This entry determines the biaxial strain in the (001) plane at which the minimum direct gap of Si3GeO8 (C2) reaches 5.570 eV, within 0.008 eV, using r2SCAN calculations in GPAW 26.7.0. Calculations are available only at the following settings: -2.4, -1.2, 0, +1.2 and +2.4 %.

A first calculation at 0 % returns 5.628 eV. This is too high. A single run does not show which way to go, so a second run is made at +2.4 %. It gives 5.546 eV.

Drawing a straight line through the two latest results puts the target near +1.7 %. At +1.2 %, the nearest setting, the result is 5.586 eV. The target of 5.570 eV lies between the results for the neighbouring settings +1.2 % and +2.4 %, but neither result is within the tolerance. The closest is +1.2 %, with 5.586 eV. A straight line between the two results reaches the target at about +1.7 %.